Out of 11 crystals of three elements, we want the one with a formation energy of −0.9091 eV/atom, within 0.0800 eV/atom. Candidates are calculated in turn with LAK, using VASP 6.6.1.

Earlier calculations provide the mean nearest-neighbour distance for every candidate, listed in the following table.

```
candidate	structure	mean nearest-neighbour distance (Å)
HfZnP2	R3m	2.46
Ga4Sb3P	P-43m	2.56
KHF2	I4/mcm	1.53
HfTaC2	P4/mmm	2.28
CaZnO2	R-3m	2.26
Ti2Pb2O5	P4/mmm	2.16
LiTaO3	R3c	1.94
Al5BAs6	P3m1	2.38
In4As3P	Cm	2.64
CaPbO3	I4/mcm	2.23
MoPb2O5	C2/m	1.98
```

In earlier results for crystals of three elements, the formation energy was mostly higher where the mean nearest-neighbour distance was larger. This tells us which candidate to try next. The first candidate is MoPb2O5, and its formation energy comes out as −2.0102 eV/atom. Too low. We move to a larger mean nearest-neighbour distance and take HfTaC2, with 2.28 Å, which gives −0.8998 eV/atom. That is close enough to −0.9091 eV/atom. This crystal is the answer, and the search took two runs.